Calculations with PBE in CP2K are used to find the strain along [0001] under uniaxial stress at which Al2SbP (R3m) has a mean nearest-neighbour distance of 2.4586 Å, to within 0.0010 Å. The choice is limited to -3, -2, -1 and 0 %, because runs were possible only at these settings.

At 0 %, the first calculation gives 2.4718 Å. Up to this point the value was too high. It is known that stretching a crystal usually moves its atoms apart, so the search moved to -1 % and obtained 2.4649 Å.

A straight line through the last two runs reaches the target at about -1.9 %. The nearest available setting is -2 %, which gives 2.4583 Å. The result lies close enough to 2.4586 Å to count as a match, and the search stopped here.